Goal: a volume per atom of 23.8 Å³ for NaZnSb (P4/nmm), within 0.1 Å³, by adjusting the biaxial strain in the (001) plane. Calculations: r2SCAN, VASP. Runs are possible at -1.5, 0, +1.5 and +3 % and at no other settings.

At 0 % the result is 24.2 Å³.

The result so far is too high. Since stretching a crystal usually gives it more volume, I moved to −1.5 %, which gives 23.8 Å³. This lies within the tolerance, which ends the search after two runs.